### Which of the crystals that contain strontium has the wanted formation energy

We look for a crystal among 10 crystals that contain strontium whose formation energy is -0.5939 eV/atom, to within 0.1000 eV/atom. Candidates are calculated one by one with BLYP in SIESTA 5.4.2. We already have the mean nearest-neighbour distance of every candidate from earlier calculations. These values are:

| candidate | mean nearest-neighbour distance (Å) |
|---|---|
| Sr2NbSnO6 (P4/mmm) | 2.2291 |
| Sr3MgO (Pm-3m) | 2.8995 |
| SrTiNi2Sb2 (R3m) | 2.5890 |
| Sr2TiNbO6 (P4/mmm) | 2.1867 |
| SrHfNi2Sb2 (R3m) | 2.6575 |
| SrZrO3 (I4/mcm) | 2.2317 |
| SrCoO2 (P4/mmm) | 2.1374 |
| SrLa4PbO8 (Amm2) | 2.4479 |
| Sr2TaBiO6 (P4/mmm) | 2.2691 |
| SrHfSi3O9 (P-6c2) | 1.7559 |

For crystals that contain strontium, earlier results suggest that a larger mean nearest-neighbour distance usually comes with a higher formation energy, and the search follows this.

1. For the first candidate, SrHfSi3O9, the formation energy comes out as -3.1246 eV/atom.
2. Since the value falls short of the target, SrLa4PbO8 was taken next because of its larger mean nearest-neighbour distance of 2.4479 Å. The result is -3.2098 eV/atom.
3. The result for SrLa4PbO8 moved away from the target, against the rule of thumb, so the mean nearest-neighbour distance is not all that counts. The search continues. Since the value falls short of the target, SrHfNi2Sb2 was taken next because of its larger mean nearest-neighbour distance of 2.6575 Å. The result is -0.5736 eV/atom.

That matches the target of -0.5939 eV/atom, so this crystal is the one sought.